A worked search: shear modulus across crystals of space group P-4m2

Among 13 crystals of space group P-4m2, we look for a shear modulus of 158.09 GPa. Anything within 2.00 GPa will do. The shear modulus comes from PET-OMAD-S calculations in UPET, done for one candidate after another. Each candidate's mean nearest-neighbour distance is known from earlier calculations. The table lists them.

| candidate | mean nearest-neighbour distance (Å) |
|---|---|
| MgCd3Te4 | 2.80 |
| GeSiC2 | 1.92 |
| CsKMgS2 | 2.86 |
| La2ZnAgSb4 | 3.01 |
| NaLi2AgS2 | 2.59 |
| Hg2SeS | 2.58 |
| Ga4SbP2N | 2.27 |
| GaIn3As4 | 2.58 |
| LiIn3As2Se2 | 2.59 |
| HgCdTe2 | 2.82 |
| Be2SeS | 2.14 |
| Si7C | 2.21 |
| ZnCd2HgSe4 | 2.57 |

For crystals of space group P-4m2, past results show a trend. When the mean nearest-neighbour distance is larger, the shear modulus is mostly lower. We let this guide the search.

We begin with HgCdTe2. Its calculated shear modulus is 11.15 GPa. Since the value is too low, a crystal with a smaller mean nearest-neighbour distance is chosen next. This is GeSiC2, with 1.92 Å, and it gives 157.22 GPa. So this is the crystal that matches the target of 158.09 GPa. The search ends.